Screening crystals that contain sulfur by minimum direct gap

Among 11 crystals that contain sulfur, which one has a minimum direct gap of 3.785 eV, to within 0.100 eV? Each candidate is calculated in turn with HSE06@PBE, using GPAW 26.7.0. Structural relaxation was done beforehand, with PBE. Each candidate is listed below together with its mean atomic mass, which is known in advance.

| candidate | mean atomic mass (u) |
|---|---|
| ZnCdHgS3 (Cm) | 79 |
| GeSnSb4S8 (Cm) | 67 |
| MgPbS2 (P3m1) | 74 |
| MgCd3S4 (Amm2) | 61 |
| AgGaS2 (R3m) | 60 |
| KLiS2 (P3m1) | 28 |
| Li5TaS5 (C2/m) | 34 |
| SrLi4S2Br2 (P4/mmm) | 38 |
| Ca2SnS4 (Ama2) | 47 |
| MgZn2TeS2 (Imm2) | 58 |
| Mg2Hg4SeS5 (P3m1) | 91 |

Among crystals that contain sulfur, a higher mean atomic mass has mostly gone with a smaller minimum direct gap in earlier results. This helps us decide which candidate to try. The search begins with Ca2SnS4, for which the result is 3.486 eV. This is too low, so the next candidate should have a lower mean atomic mass: SrLi4S2Br2, with 38 u. It gives 3.829 eV. That matches the target of 3.785 eV within the tolerance, and the search is complete after two runs.